Calculations with LDA in ABINIT are used to find the share of O replaced by Te at which the volume per atom of SrO (rock salt) comes to 16.600 Å³, to within 0.900 Å³. Calculations are available only at 0, 25, 50, 75 and 100 %.

A first calculation at 50 % yields 27.204 Å³.

Since the result exceeds the target and the direction of the dependence is not yet known, a further run follows at 75 %. The result there is 31.296 Å³.

The last step moved the value away from the target. The next run is therefore made on the other side, at 25 %, and gives 22.221 Å³.

The change was in the right direction, though insufficient. Continuing further, a run at 0 % gives 16.203 Å³.

The value is thus close enough to the target of 16.600 Å³, and the search concludes.